Screening crystals of four elements for a given Young's modulus

The aim is to find, among 12 crystals of four elements, a crystal with a Young's modulus of 284.6 GPa, to within 8.0 GPa. Each candidate is calculated in turn with SevenNet-0 in SevenNet 0.13.0.

The table below lists the volume per atom of every candidate, taken from earlier calculations.

```json
[
  {"candidate": "Zn2GaAgS4", "structure": "I-42m", "volume per atom (Å³)": 21.2},
  {"candidate": "Li2Zn2PN", "structure": "R3m", "volume per atom (Å³)": 13.0},
  {"candidate": "CdRh2Ge2Pb", "structure": "Cm", "volume per atom (Å³)": 18.7},
  {"candidate": "KLiNb2Se4", "structure": "P-3m1", "volume per atom (Å³)": 20.9},
  {"candidate": "Ti4CrFe2Co", "structure": "R3m", "volume per atom (Å³)": 13.2},
  {"candidate": "Cs6IBrO2", "structure": "P4/mmm", "volume per atom (Å³)": 40.7},
  {"candidate": "SrEuNF", "structure": "R3m", "volume per atom (Å³)": 18.5},
  {"candidate": "Zr2TiSiO8", "structure": "I-4", "volume per atom (Å³)": 10.6},
  {"candidate": "ZrHfMo2N4", "structure": "Pmm2", "volume per atom (Å³)": 11.1},
  {"candidate": "Na2V3MnO8", "structure": "R3", "volume per atom (Å³)": 11.9},
  {"candidate": "Ta2NbVO8", "structure": "C222", "volume per atom (Å³)": 13.3},
  {"candidate": "HfSiGe2O8", "structure": "Pmmm", "volume per atom (Å³)": 10.1}
]
```

Among crystals of four elements, a larger volume per atom has mostly gone with a lower Young's modulus in earlier results. This guides which candidate I try next.

The first candidate is Na2V3MnO8, and its Young's modulus comes out as 82.7 GPa. That is too low, so I turn to a crystal with a smaller volume per atom: HfSiGe2O8, at 10.1 Å³. It gives 288.3 GPa. This crystal meets the target, which ends the search after two runs.